## Search among crystals of space group F-43m that contain tin for a given density

The aim was to find which of 12 crystals of space group F-43m that contain tin had a density of 9.34 g/cm³, within 0.30 g/cm³. The density was calculated with SevenNet-0 in SevenNet 0.13.0, one candidate at a time.

The candidates and their known values of mean atomic mass were as follows.

| candidate | mean atomic mass (u) |
|---|---|
| HfRuSnPbO6 | 70.15 |
| BaSrZrSnO6 | 53.09 |
| Cu2AgSn | 88.42 |
| CaNbSnPbO6 | 55.49 |
| SnSiO4 | 35.13 |
| MgCu4Sn | 66.20 |
| LaScTiSnO6 | 44.64 |
| MgAgAuSn | 111.96 |
| CsRbSnCl6 | 61.09 |
| MgAg4Sn | 95.75 |
| CoCuAgSn | 87.26 |
| MgAu4Sn | 155.15 |

Since earlier results for crystals of space group F-43m that contain tin had mostly paired a higher mean atomic mass with a higher density, this relation was used to pick the next candidate.

The first candidate was BaSrZrSnO6, with a density of 6.01 g/cm³.

Since the value was below the target, the search moved to a higher mean atomic mass with MgAg4Sn, at 95.75 u, which gave 7.75 g/cm³.

The value lay below the target. MgAgAuSn, with a higher mean atomic mass of 111.96 u, was calculated next and gave 9.29 g/cm³.

With this result, the crystal that had been sought was found after three runs.